### Finding the right share of Cu replaced by V for a target lattice parameter c in Al2Cu (I4/mcm)

Using SevenNet-l3i5 in SevenNet, I looked for the share of Cu replaced by V at which the lattice parameter c of Al2Cu (I4/mcm) equals 4.92 Å to within 0.01 Å. The settings available to me were limited to 0, 6.25, 12.5 and 25 %.

My first run, at 25 %, gives 5.12 Å. At the edge of the available range, the first setting gives a value above the target. The search is thus restricted to one side. Setting 12.5 % is tried next and yields 4.96 Å. Still not there, although the trend is right. A step further, to 6.25 %, gives 4.92 Å. This falls within the tolerance, and I stopped there.